We look for a crystal with a band gap of 5.2 eV within 0.1 eV among 12 crystals of space group R3. Each candidate gets its own G0W0@PBE calculation in VASP 6.6.1. Before these calculations, PBE relaxes the crystal structures.

For each candidate, the mean atomic mass is already known:

\begin{tabular}{lr}
\hline
candidate & mean atomic mass (u) \\
\hline
Sc2GaInO6 & 37.04 \\
ScAl5N6 & 21.99 \\
Na2TaNbO6 & 41.58 \\
LaScBi2O6 & 69.78 \\
LaGa2BiO6 & 58.33 \\
Mg2ZrTiS6 & 38.01 \\
ScGa2BiO6 & 48.94 \\
Mg2SiSnO6 & 29.14 \\
MgHfZnSiO6 & 39.23 \\
NaLiTaNbO6 & 39.98 \\
Ag3SI & 96.51 \\
YGa2BiO6 & 53.33 \\
\hline
\end{tabular}

We let earlier results guide the choice: for crystals of space group R3, the band gap is mostly smaller where the mean atomic mass is higher.

The search begins with LaGa2BiO6 and obtains 4.3 eV. Too low, so we turn to a lower mean atomic mass and pick Na2TaNbO6 (41.58 u). The result is 4.1 eV. The result for Na2TaNbO6 moves away from the target, against the rule of thumb, so the mean atomic mass is not all that counts. The search continues. Since the value is too low, we choose ScAl5N6, with a lower mean atomic mass of 21.99 u, and obtain 5.2 eV. The answer is ScAl5N6: its value of 5.2 eV meets the target of 5.2 eV after three runs.